This search covers 11 crystals that contain indium. The target is a longitudinal speed of sound of 6.1 km/s, within 0.1 km/s. We run PET-MAD-S 1.6 in UPET 0.3.1 for one candidate at a time. Earlier calculations give the volume per atom of each candidate. The table lists them.

<table>
<tr><th>candidate</th><th>structure</th><th>volume per atom (Å³)</th></tr>
<tr><td>YSc2InP4</td><td>I4/mmm</td><td>20.644</td></tr>
<tr><td>GaIn3Sb3As</td><td>Pmm2</td><td>31.705</td></tr>
<tr><td>AlIn4Sb3As2</td><td>Cm</td><td>31.039</td></tr>
<tr><td>Al2In2SbAs3</td><td>Pmm2</td><td>27.057</td></tr>
<tr><td>Al3GaIn2N6</td><td>Cm</td><td>12.139</td></tr>
<tr><td>YAl3In4N8</td><td>Cm</td><td>13.695</td></tr>
<tr><td>InAs</td><td>rock salt</td><td>22.981</td></tr>
<tr><td>Al5InSbAs5</td><td>Pm</td><td>24.821</td></tr>
<tr><td>Ga2InBi2As</td><td>I-4m2</td><td>30.776</td></tr>
<tr><td>Al2InBi3</td><td>P3m1</td><td>34.245</td></tr>
<tr><td>InAu2Sb</td><td>P-6m2</td><td>22.648</td></tr>
</table>

Earlier results for crystals that contain indium show a pattern. Those with a larger volume per atom mostly have a lower longitudinal speed of sound. This guides our choice. For YAl3In4N8, the first candidate, the longitudinal speed of sound is 6.6 km/s. The value is above the target. So the next crystal should have a larger volume per atom. YSc2InP4 has 20.644 Å³, and it gives 6.1 km/s. The search ends here, after two runs. This is the crystal we looked for.